## Finding the biaxial strain in the (001) plane that gave BaAgRhAs2 (I-4m2) a set density of states near the Fermi level

Calculations with PBE in VASP were used to find the biaxial strain in the (001) plane that brought the density of states near the Fermi level of BaAgRhAs2 (I-4m2) to 0.795 states/eV per atom, within 0.010 states/eV per atom. Settings available for the runs: -3, -1.5, 0, +1.5 and +3 %. Nothing in between could be run.

Run 1 was made at +1.5 % and gave 0.667 states/eV per atom. Since the value was too low and one run gave no direction, the next run was placed at −1.5 %. Result: 0.797 states/eV per atom. This result was close enough to the target of 0.795 states/eV per atom, within the tolerance, and the search was finished.